Sc2InN3 (P-3m1): uniaxial stress against strain along [0001] under uniaxial stress

The target is a uniaxial stress of 6.978 GPa for Sc2InN3 (P-3m1), within 0.700 GPa. The setting to vary is the strain along [0001] under uniaxial stress. Each run uses r2SCAN in VASP. The choice of setting is limited to -2, -1, +1 and +2 %.

At −2 %, the first run gives −7.182 GPa.

The result is too low. Recall that more stretching needs more tensile stress. We therefore try +1 % and get 3.653 GPa.

From the last two runs, a straight line puts the target at about +1.9 %. The nearest setting is +2 %. There we get 7.319 GPa.

This is within the tolerance. The search ends.